Using VASP 6.6.1 with PBEsol, we searched for the share of Mg replaced by Zn that brought the maximum zone-centre vibration frequency of MgO (rock salt) to 485 cm⁻¹, within a tolerance of 5 cm⁻¹. Only the settings 0, 25, 50, 75 and 100 % were available for the calculations.

The search began at 25 %, which gave 517 cm⁻¹. As the value lay above the target and its dependence on the setting was not yet known, a second point at 0 % was calculated. It gave 540 cm⁻¹. Drawing a straight line through the last two points gave an estimate of about 60 %. The nearest available setting was 50 %, which gave 499 cm⁻¹. A linear estimate from the last two runs placed the target near 67 %. The run at 75 %, the closest available setting, yielded 475 cm⁻¹. No setting satisfied the tolerance. The target of 485 cm⁻¹ fell between the results for 50 % and 75 %, which are neighbours among the available settings. 75 % gave the nearest value, 475 cm⁻¹. A straight-line interpolation between the two results reached the target at about 65 %.

The runs described above were made in the order shown below.

| share replaced (%) | max. vibration at Γ (cm⁻¹) |
|---|---|
| 25 | 517 |
| 0 | 540 |
| 50 | 499 |
| 75 | 475 |